Among 8 crystals of three elements, a crystal with a minimum direct gap of 1.516 eV, within 0.100 eV, was sought. Candidates were calculated one after another using PBE+SOC in the unnamed code. For each candidate, volume per atom was available from earlier calculations and is shown here.

| candidate | structure | volume per atom (Å³) |
|---|---|---|
| Cd2SeS | P3m1 | 27.83 |
| ZrSiC2 | P6_3mc | 13.49 |
| CsSnCl3 | cubic perovskite | 35.89 |
| LiNbO2 | P6_3/mmc | 9.72 |
| TiPdSi | half-Heusler | 16.90 |
| CsNaTe | P4/nmm | 45.75 |
| Hf3TiO8 | I-42m | 11.17 |
| AlGaO3 | R32 | 9.40 |

In earlier results for crystals of three elements, a smaller minimum direct gap was mostly found where the volume per atom was larger. This trend guided the search. The first candidate was Cd2SeS, with a minimum direct gap of 0.581 eV. The result was below the target, so the next candidate had a smaller volume per atom. This was TiPdSi (16.90 Å³), which gave 1.470 eV. The tolerance was met with this crystal, and the search ended.